At which strain along [001] under uniaxial stress does the transverse strain of InCuW2O8 (P2) reach 0.3 %, within 0.1 %? We answer this with PBE calculations in SIESTA 5.4.2. We can run the calculation only at -2, -1, +1 and +2 %.

The search opens with a run at +1 %. It yields -0.4 %.

So far the value is too low. Given that a crystal that is stretched in one direction usually shrinks across it, the search turns to -2 %, where the calculation yields 0.8 %.

The last two runs, joined by a straight line, point to roughly -0.8 %. We choose -1 %, the nearest available setting, and find 0.4 %.

With this value inside the tolerance, the search stops. It takes three runs in all.